For Li4AlGa3O8 (P1), we seek the biaxial strain in the (001) plane giving a band gap of 5.412 eV, with a tolerance of 0.009 eV, from HSE06@PBE calculations carried out in GPAW 26.7.0. Structural relaxation had been carried out with r2SCAN before the present calculations. Calculations are available only at -2.4, -1.2, 0, +1.2 and +2.4 %.

Starting at 0 %, we obtain 5.454 eV. With the value too high and only one point available, the direction is unclear. A second run at +1.2 % gives 5.413 eV. This value falls within the tolerance, and no further runs are needed.